## Finding the pressure that gives LaScTiBiO6 (Pm) the wanted density

In this exercise, the pressure is varied until the density of LaScTiBiO6 (Pm) lies within 0.1 g/cm³ of 6.3 g/cm³. The density is calculated with PBEsol in VASP. For this exercise, the available settings are limited to 0, 2, 4 and 6 GPa.

We start at 2 GPa and obtain 6.5 g/cm³.

So far the result is too high, and it is known that pressure raises the density. The search therefore continues with 0 GPa and obtains 6.3 g/cm³.

With this, the result is within the tolerance and we stop after two runs.